**Density of NiPtRu2 (P2/m) as a function of pressure**

We look for the pressure that gives NiPtRu2 (P2/m) a density of 14.5 g/cm³, to within 0.1 g/cm³. Each run is a PBE calculation in VASP. The choice of settings is fixed. Calculations can be done at 0, 3, 6 and 12 GPa, and at no other values.

The first run, at 0 GPa, gives 13.9 g/cm³.
We know that pressure raises the density. The current value is too low. This points to 6 GPa as the next setting. The result is 14.2 g/cm³.
The linear estimate from the last two runs is 12.0 GPa. Nearest to that is 12 GPa, which gives 14.5 g/cm³.
It meets the tolerance. In total the search took three runs.

Here are the runs, in the order in which they were carried out.

| pressure (GPa) | density (g/cm³) |
|---|---|
| 0 | 13.9 |
| 6 | 14.2 |
| 12 | 14.5 |